The aim of this part of the work was to locate the pressure for which the lattice parameter b of HfTi2TaSi8 (Pm) equals 3.5438 Å within a tolerance of 0.0020 Å. The calculations were carried out with PBEsol in VASP 6.6.1. Since runs are possible only at 0, 2, 4, 6 and 8 GPa, the answer is restricted to these values.

Starting at 6 GPa, we obtain 3.5556 Å. It is known that pressure usually shortens the lattice parameters. As the current result was too high, this pointed to 8 GPa as the next setting, and the run there gave 3.5449 Å. This value lies within the tolerance, so the search was complete after two runs.